### Finding the biaxial strain in the (001) plane that gives Al2Os (I4/mmm) a chosen minimum direct gap

The task: find the biaxial strain in the (001) plane at which Al2Os (I4/mmm) has a minimum direct gap of 2.063 eV, give or take 0.010 eV. Calculations with HSE06+D3(BJ)+SOC, run in the unnamed plane-wave code, will answer it. These calculations start from structures that had already been relaxed with PBE. Keep in mind that runs can only be done at the following settings: -1.6, -0.8, 0, +0.8 and +1.6 %.

To begin, a run at −0.8 % yields 2.006 eV. This value is below the target, and one point alone does not show the direction to move. A second run at 0 % gives 1.949 eV. Using a straight line through the two latest results, the estimate is about −1.60 %. The closest setting we can use is −1.6 %, and it yields 2.059 eV. Since this lies within the tolerance, no further runs are needed.

To keep track of what we did, the next table gathers each run in the order it was made.

```
strain (%),minimum direct gap (eV)
-0.8,2.006
0,1.949
-1.6,2.059
```